Our task is to find, among 11 films that contain iodine, a crystal whose minimum direct gap equals 2.153 eV within 0.100 eV. Calculations with r2SCAN in VASP 6.6.1 are carried out for one candidate at a time. We begin from the values of mean nearest-neighbour distance found in earlier calculations, which are given for each candidate in the table.

| candidate | crystal structure | film | mean nearest-neighbour distance (Å) |
|---|---|---|---|
| Rb2ICl(110) | P4/mmm | 5.8 Å | 3.391 |
| Cu2HgI4(101) | I-42m | 5.4 Å | 2.553 |
| Cd2PI(11-20) | P3m1 | 6.5 Å | 2.572 |
| CsI(001) | – | 8 Å, Cs at the surface | 3.822 |
| NaI(110) | rock salt | 11.3 Å | 3.139 |
| Cs2IBr(110) | P4/mmm | 6.2 Å | 3.707 |
| RbAuI3(010) | C2/m | 11.8 Å | 2.851 |
| CsI3(001) | Pnma | 15.1 Å | 3.153 |
| RbKIBr(110) | P4/mmm | 10.4 Å | 3.463 |
| CaI2(001) | Pnnm | 13.7 Å | 3.063 |
| BiSeI(010) | Pnma | 6.3 Å | 2.783 |

The choice is guided by a tendency seen in earlier results for films that contain iodine: a larger mean nearest-neighbour distance mostly goes with a larger minimum direct gap. The first calculation, for Rb2ICl(110), yields a minimum direct gap of 4.463 eV. This is too high, so a crystal with a smaller mean nearest-neighbour distance is taken next: BiSeI(010), with a mean nearest-neighbour distance of 2.783 Å. It gives 1.683 eV. A straight line through the last two results puts the target at a mean nearest-neighbour distance of about 2.886 Å. Of the remaining candidates, RbAuI3(010) comes nearest (2.851 Å), and it gives 1.006 eV. The rule of thumb fails for RbAuI3(010), whose result lies further from the target. Other factors besides the mean nearest-neighbour distance must play a part. We continue the search. As the result is too low, we proceed to CsI3(001), whose mean nearest-neighbour distance of 3.153 Å is larger. The calculation gives 2.193 eV. This crystal is therefore the one sought, and the search ends here.